Among 9 crystals of space group P-3m1, which one reaches a bulk modulus of 51.1 GPa, to within 6.0 GPa? Candidates are calculated one by one with SevenNet-l3i5+D3(BJ) in SevenNet. Earlier calculations already give the volume per atom for every candidate. These values are collected in the following table.

```
candidate   volume per atom (Å³)
CeCuGeH                     15.4
CeCuSnH                     17.3
ScAl2InO6                   10.7
Zn2Al2Se5                   22.2
ScAl2GaO6                   10.1
Ba3Hf2SnO9                  14.5
CeCuSiH                     14.9
Mg3Bi2                      27.5
Mg3Sb2                      25.5
```

Among crystals of space group P-3m1, the volume per atom and the bulk modulus have mostly moved in opposite directions in earlier results: where the volume per atom is larger, the bulk modulus is usually lower. The search uses this as a guide.

The first candidate is ScAl2GaO6, and its bulk modulus comes out as 208.4 GPa.

The result is above the target. I turn to a crystal with a larger volume per atom, Mg3Sb2 (25.5 Å³), which gives 47.3 GPa.

That matches the target of 51.1 GPa, and the search stops after two runs.